The task is to find the strain along [010] under uniaxial stress at which Fe3Co (Cmmm) has a uniaxial stress of -4.54 GPa, to within 0.50 GPa. The calculations use MEAM in LAMMPS 22 Jul 2025. Calculations are available only at the following settings: -3, -1.5, +1.5 and +3 %.

A first calculation at -3 % yields -5.85 GPa. Because more stretching needs more tensile stress, a result that is too low tells us which side to search on. The next run uses +1.5 % and gives 3.23 GPa. With the target bracketed by the runs at -3 % and +1.5 %, the next setting is -1.5 %, between them. This gives -3.13 GPa. No available setting meets the target. Of the neighbouring settings -3 % and -1.5 %, whose results bracket -4.54 GPa, neither is close enough, and -3 % comes nearest with -5.85 GPa. Linear interpolation between them puts the target at about -2.3 %.